The aim is to find, among 12 films that contain lead, a crystal whose work function is 5.862 eV to within 0.080 eV. Candidates are calculated one after another using PBE in Quantum ESPRESSO. Values of the mean nearest-neighbour distance, known from earlier calculations, are listed for all candidates below.

<table>
<tr><th>candidate</th><th>crystal structure</th><th>film</th><th>mean nearest-neighbour distance (Å)</th></tr>
<tr><td>SiPbC2(11-20)</td><td>R3m</td><td>5.1 Å</td><td>1.87</td></tr>
<tr><td>Pd2PbAs2(100)</td><td>P4/nmm</td><td>4.4 Å</td><td>2.58</td></tr>
<tr><td>MnCoPb(11-20)</td><td>P6_3/mmc</td><td>6.7 Å</td><td>2.64</td></tr>
<tr><td>WPb2(11-20)</td><td>P6_222</td><td>10.2 Å</td><td>2.77</td></tr>
<tr><td>Ag3Hg2Pb5(110)</td><td>–</td><td>13 Å, Hg at the surface</td><td>3.15</td></tr>
<tr><td>Ge3Pb3Se2O10(010)</td><td>–</td><td>10 Å, Se at the surface</td><td>2.04</td></tr>
<tr><td>Sc2Pb(10-10)</td><td>P6_3/mmc</td><td>4.4 Å</td><td>3.03</td></tr>
<tr><td>Ge3Pb3S2O10(010)</td><td>–</td><td>10 Å, S at the surface</td><td>2.03</td></tr>
<tr><td>SiGe2Pb3(11-20)</td><td>P3m1</td><td>6.8 Å</td><td>2.71</td></tr>
<tr><td>Pb2TeSe(11-20)</td><td>R-3m</td><td>6.8 Å</td><td>3.08</td></tr>
<tr><td>GePb(110)</td><td>zinc blende</td><td>13.6 Å</td><td>2.78</td></tr>
<tr><td>PbSe(110)</td><td>rock salt</td><td>6.6 Å</td><td>3.02</td></tr>
</table>

Earlier results for films that contain lead show that those with a larger mean nearest-neighbour distance mostly have a smaller work function. This relation guides the choice of the next candidate.

1. Calculation begins with Ag3Hg2Pb5(110), which gives 4.097 eV.
2. The value lies below the target. Moving to a smaller mean nearest-neighbour distance, the next choice is Ge3Pb3Se2O10(010) (mean nearest-neighbour distance: 2.04 Å), with the result 5.853 eV.

This candidate satisfies the target within the tolerance, which completes the search after two runs.